Finding the strain along [0001] under uniaxial stress that gives Al3Ga2As2P3 (R3m) a target volume per atom

At which strain along [0001] under uniaxial stress does the volume per atom of Al3Ga2As2P3 (R3m) reach 22.17 Å³, within 0.02 Å³? You answer this with GFN1-xTB calculations in tblite. For this task, you pick your runs from 0, +0.75, +1.5 and +2.25 % and from nothing else.

You start at 0 % and obtain 22.06 Å³. The current value is too low. From physics we know that stretching a crystal usually gives it more volume, so +0.75 % is the sensible next choice. It yields 22.16 Å³. The run at +0.75 % gives 22.16 Å³, close enough to 22.17 Å³. You stop here after two runs.